The question here is at which pressure the lattice parameter a of TaIrO4 (P2_1/c) reaches 4.9326 Å, within 0.0040 Å. Calculations with r2SCAN in the unnamed code are used to answer it. Calculations are available only at the following settings: 0, 5, 10, 15 and 20 GPa.

At 0 GPa, the first run gives 4.9933 Å. The value so far is too high. Since pressure usually shortens the lattice parameters, the next setting to try is 10 GPa, which gives 4.9438 Å. That moved in the right direction without reaching the target. A run further on, at 20 GPa, gives 4.9023 Å. A straight line through the last two runs reaches the target at about 12.7 GPa. The nearest available setting is 15 GPa, which gives 4.9224 Å. The two neighbouring settings 10 GPa and 15 GPa bracket the target of 4.9326 Å, and neither comes within the tolerance. The nearer result belongs to 15 GPa and equals 4.9224 Å. Drawing a straight line between the two results suggests that the target would be reached at about 12.6 GPa.